## Finding the share of O replaced by S that gives WO3 (P6/mmm) the density I want

The aim is to locate the share of O replaced by S for which the density of WO3 (P6/mmm) comes to 4.23 g/cm³ within 0.10 g/cm³, using PBEsol in VASP 6.6.1. Only 0, 33.3, 66.7, 77.8 and 100 % are available as settings for the runs.

The search begins at 0 %, which gives 6.38 g/cm³. The first run used the setting at the very end of the range, and its result was too high, so the search continued with the settings on the only side left, beginning with 33.3 %. It gave 5.62 g/cm³.

Following a linear estimate based on the last two runs, the target lies near 94 %. The nearest available choice, 100 %, gives 4.26 g/cm³. That meets the target within the tolerance, so we can stop here.